Searching crystals with the Heusler structure for a target lattice parameter a

We calculate the lattice parameter a of 14 crystals with the Heusler structure with PBEsol in CP2K, one candidate at a time, until one comes within 0.03 Å of 6.10 Å.

For every candidate the mean atomic mass is known in advance, as shown here.

| candidate | mean atomic mass (u) |
|---|---|
| TiAlAu2 | 117 |
| TaW2Mo | 161 |
| LiY2Ru | 71 |
| VAlFe2 | 47 |
| TiAlNi2 | 48 |
| Ni2HgGe | 98 |
| TaAlFe2 | 80 |
| LiGa2Pt | 85 |
| TiNbRu2 | 86 |
| V2FeW | 85 |
| TiAl2Pt | 74 |
| NbAlFe2 | 58 |
| MnNi2Si | 50 |
| HfAlPd2 | 105 |

Earlier results for crystals with the Heusler structure show that those with a higher mean atomic mass mostly have a larger lattice parameter a. This guides which candidate to try next.

Our first calculation is for NbAlFe2, with a result of 5.85 Å. We need to go up, so we try TaAlFe2, whose mean atomic mass of 80 u is higher. The calculation gives 5.84 Å. The rule of thumb did not hold for TaAlFe2, whose result moved away from the target. So mean atomic mass alone does not decide it. Since we fell short, the next choice is Ni2HgGe, with a higher mean atomic mass of 98 u. Its result is 6.08 Å. The result lies within the tolerance, which makes this crystal the answer.